The volume per atom of YbPt5 (P6/mmm) is to reach 17.206 Å³, within 0.020 Å³, by a suitable choice of share of Pt replaced by Pd. Calculations with PBEsol in VASP find it. The search is restricted to 0, 20, 60, 80 and 100 %, since no other settings can be run.

We begin at 20 % and obtain 17.469 Å³. One run above the target fixes no direction, so a second is made at 80 %, giving 17.215 Å³. So the setting sought is 80 %, where the value is 17.215 Å³. It took two runs to reach 17.206 Å³.